Using UPET and PET-OMAD-S, we sought the share of H replaced by I at which the density of LiH (rock salt) comes to 0.727 g/cm³, with a tolerance of 0.200 g/cm³. The calculations are limited to 0, 25, 50, 75 and 100 %.

At 100 %, the starting value is 4.332 g/cm³. With the first run at an extreme setting and its value too high, the search can only continue to one side. 75 % gives 3.645 g/cm³.

The step helped but fell short. A run further on, at 25 %, gives 2.085 g/cm³. Continuing in the same direction to 0 % gives 0.846 g/cm³, since the last step was not enough. That is within tolerance, so no further run is needed. The search took four runs.